Adjusting the strain along [100] under uniaxial stress to obtain a chosen effective electron mass for Ge4PbO9 (C2)

This study searches for the strain along [100] under uniaxial stress that brings the effective electron mass of Ge4PbO9 (C2) to 1.47 mₑ, to within 0.01 mₑ, using PBEsol calculations in Quantum ESPRESSO. Only the settings 0, +1.2, +2.4 and +3.6 % were available for the runs.

Starting from 0 %, the first result is 1.30 mₑ.

The opening run sat at one end of the available settings, and the value it produced was too low. The remaining candidates all lie on one side, so +1.2 % comes next. Its result is 1.36 mₑ.

From the last two runs, a linear estimate puts the target at about +3.4 %. The closest setting available is +3.6 %, and there the result is 1.46 mₑ.

This is within the tolerance of the target, so the search ends here.